Which of 15 crystals that contain tellurium has an effective electron mass of 1.302 mₑ, within 0.020 mₑ? To find out, the effective electron mass is calculated with r2SCAN+D3(BJ) in VASP 6.6.1 for one candidate at a time.

For each candidate, the band gap is already known from earlier calculations, and we list it below.

\begin{tabular}{lrr}
\hline
candidate & structure & band gap (eV) \\
\hline
K3NaTeSeO6 & P3 & 4.3 \\
GaIn3Te4 & P3m1 & 0.6 \\
BiSb5Te3Se4S2 & P1 & 0.7 \\
GaInTeSe & P6\_3mc & 0.4 \\
Bi3SbTe4Se2 & Pm & 0.4 \\
Bi4Te4SeS & P2/m & 0.6 \\
Bi4Te3SeS2 & Cm & 0.5 \\
Bi3SbTe3SeS2 & Cm & 0.5 \\
In2TeSe & Pmn2\_1 & 0.7 \\
ScSb3Te2Se4 & Cm & 0.8 \\
ZnSnTeSe & P-6m2 & 0.5 \\
ScSbTe2Se & P2\_1/m & 1.0 \\
InSiTe3 & P-31m & 0.7 \\
Bi3SbTe3Se3 & Cm & 0.4 \\
Hg2TeO3 & Pma2 & 2.3 \\
\hline
\end{tabular}

Earlier results for crystals that contain tellurium show that those with a larger band gap mostly have a larger effective electron mass. We use this to guide the choice among the candidates. The search opens with Bi4Te4SeS, which gives 0.109 mₑ. The result lies below the target, and we therefore turn to a crystal with a larger band gap: Hg2TeO3, whose band gap is 2.3 eV. It gives 0.654 mₑ. If the value changed linearly with the band gap, the target would lie at about 4.3 eV. Of the candidates still open, K3NaTeSeO6 (4.3 eV) is the closest, and it gives 1.307 mₑ. This crystal therefore meets the target of 1.302 mₑ within the tolerance, and the search ends after three runs.